### Tuning the lattice parameter c of TaNbVN3 (P-6) by share of N replaced by C

Problem: find the share of N replaced by C for which the lattice parameter c of TaNbVN3 (P-6) equals 2.867 Å within a tolerance of 0.001 Å. Calculations use PET-OMat-S in UPET 0.3.1. Consider only 0, 33.3, 66.7, 83.3 and 100 %, since runs at any other setting are not possible here.

The run at 66.7 % returns 2.883 Å. The first value lies above the target. A second run at 83.3 % is needed to find the direction, and it yields 2.897 Å. Drawing a straight line through the last two results puts the target near 48 %. The closest setting available is 33.3 %. It gives 2.867 Å. The value is accepted. In total, three runs were made.